Screening crystals of the Cu3Au type by density

A density of 9.69 g/cm³, within 0.20 g/cm³, is wanted from one of 11 crystals of the Cu3Au type. Calculations with WC in SIESTA test the candidates one after another. As a guide, here is the known mean atomic mass of every candidate.

```
candidate  mean atomic mass (u)
Ag3Bi                    133.15
NbCo3                     67.43
FeAu3                    161.69
PdRh3                    103.79
TiAl3                     32.20
AlCu3                     54.41
LaPb3                    190.13
Fe3Au                     91.13
Cu3Au                     96.90
Ag3Pt                    129.67
InAg3                    109.61
```

Among crystals of the Cu3Au type, those with a higher mean atomic mass mostly have a higher density, according to earlier results. The search follows this.

The first calculation, for Fe3Au, gives a density of 11.65 g/cm³. This lies above the target. We move to a lower mean atomic mass and pick NbCo3 (67.43 u). It gives 9.68 g/cm³. That matches the target of 9.69 g/cm³. The search ends here.